Here the aim is to find, among 13 crystals that contain gallium, one with a band gap of 1.49 eV, within 0.07 eV. The calculations use r2SCAN+D3(BJ)-ATM in the unnamed code and cover one candidate at a time. Before these calculations, the structures were relaxed with r2SCAN. The candidates and their known values of mean atomic mass are shown below.

```
candidate    structure  mean atomic mass (u)
Ga4In3Sb7          R3m                105.41
GaB5As6             Cm                 47.78
Ga3Sb2As          Imm2                 87.94
Ga3Pd7            C2/m                 95.41
GaCd2AgS4        I-42m                 66.33
GaIn4Sb5         I-4m2                113.78
Al2Ga3InP6          C2                 46.98
Ga6Sb4AsP           Cm                 84.27
Ga4B3Sb7           R3m                 83.12
GaCd2AgSe4       I-42m                 89.79
GaB5Sb3As3          Cm                 59.48
GaIn4Sb3As2         Cm                104.41
AlGaIn2P4           Cm                 56.28
```

Among crystals that contain gallium, the mean atomic mass and the band gap mostly move in opposite directions. So a higher mean atomic mass points to a smaller band gap. This guides the next choice. The first candidate is Ga3Sb2As. Its band gap comes out as 0.33 eV. The value is too low. So the search moves to a lower mean atomic mass. The next candidate is Al2Ga3InP6 (46.98 u), which gives 1.88 eV. By a linear estimate, the target needs a mean atomic mass of about 57.29 u. Among the remaining crystals, AlGaIn2P4 is closest (56.28 u). It gives 1.66 eV. A straight line through the last two results puts the target at a mean atomic mass of about 63.47 u. Of the candidates left, GaCd2AgS4 comes nearest, at 66.33 u. It gives 1.45 eV. The value is close enough to 1.49 eV. This crystal is therefore the answer.